Finding the pressure at which GeSiC2 (P-6m2) reaches a wanted lattice parameter c

This search targets a lattice parameter c of 6.31 Å (within 0.05 Å) for GeSiC2 (P-6m2), varying the pressure. All runs use optB88-vdW in SIESTA. Runs can be performed at 0, 2, 4, 6 and 8 GPa, but not at any intermediate setting.

At 0 GPa, the first result is 7.04 Å.
So far the value is too high. We know that pressure usually shortens the lattice parameters, so the search continues with 4 GPa and obtains 6.48 Å.
Fitting a straight line to the last two runs gives about 5.2 GPa. Running at 6 GPa, the nearest setting, yields 6.29 Å.
The result falls within the tolerance, and no further runs are needed.

The table below lists all runs described above, in the order in which they were made.

| pressure (GPa) | c (Å) |
|---|---|
| 0 | 7.04 |
| 4 | 6.48 |
| 6 | 6.29 |